Using PBEsol in VASP, I searched for the biaxial strain in the (0001) plane at which LiAlO2 (R-3m) has a static permittivity of 10.7, within 0.1. The available runs are at -1, -0.5, 0, +0.5 and +1 %, and computing at any other setting was not possible.

Starting at 0 %, the result is 11.2. That is too high, and one run doesn't show which way to go, so the second run is at +1 %. It gives 11.9.

Based on a straight line through the previous two runs, about -0.71 % should do it. Running at -0.5 %, the nearest option, gives 10.9. From a linear estimate through the last two runs, the target should be near -0.80 %. The closest available setting, -1 %, gives 10.7. With that, the target is met within tolerance and no further runs are needed.